The goal is to find the biaxial strain in the (010) plane at which the band gap of Mg7ZnO8 (P2/m) comes to 3.407 eV, give or take 0.040 eV. The tool for this is PBE, run in VASP 6.6.1. The calculations could be run only at -3, -1.5, 0, +1.5 and +3 %.

The first run, at -1.5 %, gives 3.755 eV.
That is too high. A single run does not show which way to go, so a second run follows at -3 %. It gives 3.885 eV.
A straight line through the last two runs reaches the target at about +2.5 %. The nearest available setting is +3 %, which gives 3.153 eV.
The last two runs define a straight line. It hits the target at roughly +0.9 %. At +1.5 %, the nearest setting, the value is 3.410 eV.
The value falls within the tolerance. With four runs, the search is complete.